## Finding the biaxial strain in the (0001) plane at which WMo3N4 (P3m1) reaches a given strain normal to the plane

The target is a strain normal to the plane of -1.0 % for WMo3N4 (P3m1), with a tolerance of 0.1 %. The setting to be varied is the biaxial strain in the (0001) plane. All runs use LDA in the unnamed code. Runs are possible at -1.6, -0.8, +0.8 and +1.6 %, and at no other setting.

The search starts at -0.8 %, which gives 0.5 %. So far the result is too high. It is known that a crystal that is stretched in a plane usually gets thinner across it. The search therefore moves to +0.8 %. The value there is -0.5 %. A straight line through the two latest results suggests about +1.60 %. Since +1.6 % is the nearest setting, we run there. It gives -0.9 %. The result is close enough to -1.0 %. The search is complete after three runs.

The table gives every run from the steps above. Rows follow the order of calculation.

```
strain (%)  normal strain (%)
-0.8                      0.5
0.8                      -0.5
1.6                      -0.9
```